Using LDA in CP2K, we went through 12 crystals of space group Pmm2 one candidate at a time, looking for one with a Young's modulus of 65.03 GPa, within 2.00 GPa.

Each candidate's mean nearest-neighbour distance is already available from earlier calculations, and we list these values here.

```
candidate,mean nearest-neighbour distance (Å)
Mg2Cd2Te2SeS,2.5915
Zn4Te3Se,2.5194
ZnCdTeSe,2.5419
InCuSeS,2.3503
AlGaIn2Bi2As2,2.5864
Hg4TeSe3,2.6554
Al4SbAs3,2.4649
GaIn3Sb2As2,2.6240
AlGa7Sb8,2.6229
GaSb3As3P,2.5773
SiGe,2.3644
In3BAs2P2,2.2974
```

In earlier results for crystals of space group Pmm2, candidates with a larger mean nearest-neighbour distance mostly had a lower Young's modulus, so we let the mean nearest-neighbour distance steer the search.

We begin with AlGa7Sb8, whose Young's modulus comes out at 85.36 GPa. The value lies above the target, so we move to Hg4TeSe3, whose larger mean nearest-neighbour distance of 2.6554 Å should help. It gives 39.66 GPa. Drawing a straight line through the last two points, we expect the target at a mean nearest-neighbour distance of roughly 2.6374 Å. GaIn3Sb2As2, at 2.6240 Å, is the nearest of those remaining and gives 66.16 GPa. This is within the tolerance of the target value, so this crystal is the one we were looking for, found after three runs.